For Zn3CdSe2S2 (Cmm2), the biaxial strain in the (100) plane is sought at which the density comes to 4.84 g/cm³, with a tolerance of 0.01 g/cm³. The runs are PBEsol calculations performed in VASP 6.6.1. Within the present scheme, calculations are possible exclusively at 0, +0.8, +1.6 and +2.4 %.

A first calculation at 0 % gives 4.98 g/cm³. The current value is too high. It is known that stretching a crystal usually lowers its density. The search therefore moves to +1.6 %, which yields 4.89 g/cm³. A straight line through the last two runs reaches the target at about +2.49 %. The nearest available setting, +2.4 %, gives 4.84 g/cm³. Since this is within the tolerance, the search terminates here, having required three runs.

The following table collects all runs described above, in chronological order.

```
strain (%)  density (g/cm³)
0                      4.98
1.6                    4.89
2.4                    4.84
```